# Share of Al replaced by Ge required for a target distance to the site's neighbours in Al7Co (P2/m)

Calculations with PBEsol in VASP 6.6.1 determine the share of Al replaced by Ge at which Al7Co (P2/m) has a distance to the site's neighbours of 2.849 Å, to within 0.001 Å. The available settings are limited to 0, 3.57, 7.14 and 14.29 %.

At 3.57 % the result is 2.847 Å. Since the value is too low and a single run gives no direction, the next run is at 0 %. Result: 2.834 Å. The last change took the value away from the target. At 7.14 %, on the other side, the result is 2.849 Å. The result lies within tolerance. Total: three runs.

Complete run log, in sequence:

| share replaced (%) | mean distance to neighbours (Å) |
|---|---|
| 3.57 | 2.847 |
| 0 | 2.834 |
| 7.14 | 2.849 |